## Tuning the mean nearest-neighbour distance of Ta2WMoSe8 (Pmm2) through the biaxial strain in the (010) plane

The question here is at which biaxial strain in the (010) plane the mean nearest-neighbour distance of Ta2WMoSe8 (Pmm2) reaches 2.568 Å, within 0.001 Å, and we answer it with LDA calculations in SIESTA 5.4.2. We're limited here, because the only settings available for a run are 0, +1.2, +2.4 and +3.6 %.

The first run is at +2.4 %, and it comes out at 2.560 Å.

The value so far is too low, and since stretching a crystal usually moves its atoms apart, the next setting to try is +3.6 %, which gives 2.568 Å. This lands close enough to 2.568 Å, so we are done after two runs.